**Finding the share of Ca replaced by Mg that gives CaF2 (fluorite) the wanted density**

So here's the problem: for CaF2 (fluorite), what share of Ca replaced by Mg gives a density of 3.267 g/cm³, to within 0.020 g/cm³? We'll work it out with MACE-MPA-0 calculations in MACE. We can only run the calculation at a fixed set of settings, namely 0, 25, 50, 75 and 100 %.

We start at 0 % and get 3.062 g/cm³. So the opening run was at the edge of the range, and it gave too low a value. There is no room to go further out, which means every remaining candidate is on one side. We take 50 % next and get 3.173 g/cm³. Using a straight line through the two latest runs, we'd expect the target at about 92 %. We run the nearest setting, 100 %, and get 3.372 g/cm³. A straight line through the last two results hits the target at roughly 74 %. The nearest setting to that is 75 %, which gives 3.263 g/cm³. This is close enough to the target of 3.267 g/cm³, and we can stop.